Among 10 crystals of space group P3m1, one with a density of states near the Fermi level of 0.22 states/eV per atom (tolerance 0.01 states/eV per atom) is sought. Each candidate is calculated in turn with vdW-DF in SIESTA 5.4.2. The geometries come from an earlier relaxation with PBE+D3(BJ).

The mean atomic mass, already known, is listed for each candidate:

| candidate | mean atomic mass (u) |
|---|---|
| ReWTeSe3 | 122 |
| HfTiPtSe6 | 99 |
| ReWTe3Se | 139 |
| ZrHf2TeS5 | 82 |
| TaWTe3Se | 138 |
| TiSeS | 53 |
| Ti3Te4Se2 | 90 |
| TiWTeSe3 | 99 |
| TaWTeSe3 | 122 |
| WSnTe3Se | 127 |

In earlier results for crystals of space group P3m1, mean atomic masses and densities of states near the Fermi level mostly rise together, a higher mean atomic mass going with a higher density of states near the Fermi level. This guides the choice. TaWTe3Se comes first and yields 0.62 states/eV per atom. Above the target, so a lower mean atomic mass is needed: Ti3Te4Se2, at 90 u, gives 0.40 states/eV per atom. To come down, the search turns to a lower mean atomic mass: TiSeS (mean atomic mass 53 u) yields 0.22 states/eV per atom. This is the crystal sought. The search took three runs.